# Searching crystals that contain lanthanum for a given minimum direct gap

Problem: find a crystal among 11 crystals that contain lanthanum with a minimum direct gap of 3.94 eV, within 0.20 eV. Method: calculate the minimum direct gap with PBE in Quantum ESPRESSO 7.5, candidate by candidate. From earlier calculations we know the mean nearest-neighbour distance of each candidate. These values are collected below.

\begin{tabular}{lrr}
\hline
candidate & structure & mean nearest-neighbour distance (Å) \\
\hline
LaAgTeS & P2\_1/c & 2.694 \\
LaLuAl2O6 & Imm2 & 1.986 \\
La3Sc2InN6 & P3m1 & 2.414 \\
KLaHfTiO6 & F-43m & 2.152 \\
LaAl3O6 & R3 & 1.943 \\
La2BeAs2Te & P-6m2 & 2.594 \\
La3Ge2N3O4 & Immm & 2.147 \\
LaGa2BiO6 & R32 & 2.081 \\
La2LuScO6 & P4/mmm & 2.218 \\
KLaHf2O6 & P4/mmm & 2.221 \\
LaScTa2O8 & P2 & 1.992 \\
\hline
\end{tabular}

Among crystals that contain lanthanum, a larger mean nearest-neighbour distance mostly goes with a smaller minimum direct gap, according to earlier results. We use this to choose the next candidate.

For the first candidate, LaGa2BiO6, the calculation gives 2.46 eV.

This is too low, so the next candidate should have a smaller mean nearest-neighbour distance: LaAl3O6, with 1.943 Å. It gives 4.67 eV.

A straight line through the last two results puts the target at a mean nearest-neighbour distance of about 1.989 Å. Among the remaining candidates, LaScTa2O8 comes nearest, with 1.992 Å, and gives 4.07 eV.

Its value matches the target of 3.94 eV within the tolerance, and the search stops after three runs.